Screening crystals that contain lithium by refractive index

Among 12 crystals that contain lithium, one with a refractive index of 2.72 to within 0.02 is sought. Each candidate in turn is calculated with r2SCAN in the unnamed code. For each candidate the minimum direct gap is already known from earlier work of this kind and appears in the table that follows.

| candidate | minimum direct gap (eV) |
|---|---|
| LiC (Immm) | 3.979 |
| LiSbO3 (R-3) | 4.014 |
| LiTaO2 (P6_3/mmc) | 2.133 |
| LiTa2AgO6 (R3) | 2.806 |
| LiAlS2 (P6_3/mmc) | 2.845 |
| LiMg2InS4 (I-42m) | 3.286 |
| LiYS2 (I-42d) | 3.538 |
| LiPbBO4 (I-4) | 2.160 |
| LiBr (rock salt) | 5.876 |
| LiO (P6_3/mmc) | 2.837 |
| LiNbO3 (P4mm) | 3.132 |
| LiInS2 (Pna2_1) | 2.761 |

Previous results for crystals that contain lithium show minimum direct gap and refractive index mostly moving in opposite directions, those with a larger minimum direct gap having a lower refractive index. This guides the selection.

First, LiPbBO4 is calculated. Its refractive index comes out as 2.04. The result is too low. The next candidate therefore has a smaller minimum direct gap: LiTaO2, at 2.133 eV, which gives 2.71. The value matches 2.72 within the tolerance, so this is the crystal sought.